Target band gap: 0.77 eV, within 0.09 eV. Candidates: 12 crystals of two elements. Calculated one by one, PBE+D4, CP2K. Structures were relaxed beforehand with a different method, PBE+D3(BJ). Known mean atomic mass for each candidate:

| candidate | structure | mean atomic mass (u) |
|---|---|---|
| GaSe | R3m | 74.3 |
| BiSe | rock salt | 144.0 |
| BiSe | P2_1/c | 144.0 |
| Ag3Au | P6_3/mmc | 130.1 |
| BiSe | zinc blende | 144.0 |
| CuCl2 | C2/m | 44.8 |
| LiC12 | P6/mmm | 11.6 |
| AlCl3 | C2/m | 33.3 |
| Tl2O | R-3m | 141.6 |
| P2O3 | Pccn | 22.0 |
| Bi2O3 | Pccn | 93.2 |
| GaTe | C2/m | 98.7 |

Among crystals of two elements, earlier results link a higher mean atomic mass to a smaller band gap in most cases. The choice follows this. First candidate: BiSe (P2_1/c). Band gap: 0.00 eV. This is below the target, so a crystal with a lower mean atomic mass is next: Ag3Au, with 130.1 u. It gives 0.00 eV. Too low a result points to a lower mean atomic mass, and GaTe, at 98.7 u, is calculated next, yielding 0.78 eV. So this crystal meets the target of 0.77 eV. Search finished after three runs.